This record asks which of 12 crystals of two elements has a density of 11.1 g/cm³, to within 0.3 g/cm³. The density is calculated for one candidate at a time with WC in GPAW.

The table below gives the known mean atomic mass for every candidate.

| candidate | mean atomic mass (u) |
|---|---|
| Si7Sn (R3) | 39 |
| VPt (CsCl type) | 123 |
| Mo3Si (Pm-3n) | 79 |
| CaC2 (I4/mmm) | 21 |
| TiB2 (P6/mmm) | 23 |
| SiSn (P3m1) | 73 |
| CrSi2 (fluorite) | 36 |
| CoRu (CsCl type) | 80 |
| PbF2 (fluorite) | 82 |
| AlAu (P4/nmm) | 112 |
| AlSb (Cmcm) | 74 |
| NbAg (CsCl type) | 100 |

For crystals of two elements, earlier results link a higher mean atomic mass to a higher density in most cases, so candidates were chosen with this in mind. Starting with NbAg, the calculated density is 9.6 g/cm³. Too low. Moving to a higher mean atomic mass, the search takes AlAu, at 112 u, which returns 11.1 g/cm³. That matches 11.1 g/cm³ closely enough, so the search stops after two runs.